The goal is a density of 3.977 g/cm³ for Al4SbAs3 (P-43m), within 0.006 g/cm³. We vary the biaxial strain in the (001) plane and calculate each setting with PET-OMAD-S+D3(BJ) in UPET. We pick the answer from -0.75, 0, +0.75 and +1.5 %, because those are the only settings we can run.

We begin with +0.75 %, which gives 3.959 g/cm³. So far the result is too low. We know that stretching a crystal usually lowers its density, so the next run uses -0.75 % and gives 4.014 g/cm³. The linear estimate from the last two runs points to about +0.26 %, so we run the nearest setting, 0 %, and get 3.987 g/cm³. The search ends without a match. The neighbouring settings 0 % and +0.75 % bracket 3.977 g/cm³, yet both results miss the tolerance. 0 % comes closest at 3.987 g/cm³, and linear interpolation between the two puts the target at about +0.27 %.